# Searching among crystals that contain indium for a target band gap

Out of 10 crystals that contain indium, I looked for one with a band gap of 1.371 eV, within 0.080 eV. Each candidate was calculated in turn using LAK in VASP 6.6.1. All structures had first been relaxed with PBEsol, and these relaxed structures were then used for the calculations.

The mean atomic mass was already available for all the candidates and is listed below.

| candidate | structure | mean atomic mass (u) |
|---|---|---|
| In4GeO8 | C2/m | 50.8 |
| GaIn | R-3m | 92.3 |
| InF3 | P321 | 43.0 |
| GaInN2 | R3m | 53.1 |
| InAs | wurtzite | 94.9 |
| In4Sb3As | R3m | 112.4 |
| YAl2InN4 | R3m | 39.2 |
| Ga5InSb5P | Pmm2 | 91.9 |
| In3AsP2 | P3m1 | 80.2 |
| In5SbAs4 | R3m | 99.6 |

Earlier results for crystals that contain indium show that those with a higher mean atomic mass mostly have a smaller band gap, and this was used to guide the choice of candidates.

First, GaIn was calculated, and the result is 0.000 eV. The value is below the target, so the next candidate has a lower mean atomic mass. This is GaInN2 (R3m) (53.1 u), which gives 0.880 eV. The result falls short of the target, so InF3 was chosen for its lower mean atomic mass (43.0 u). It gives 5.050 eV. The last two results give a linear estimate of about 51.9 u for the mean atomic mass. Among those left, In4GeO8 comes nearest at 50.8 u, and its result is 1.887 eV. The search therefore ended without a match. On the basis of the results so far and the rule guiding the search, the crystal being sought should have a mean atomic mass between 50.8 u and 53.1 u, yet none of the untried candidates falls within that range. The closest result was that of GaInN2 (R3m), at 0.880 eV.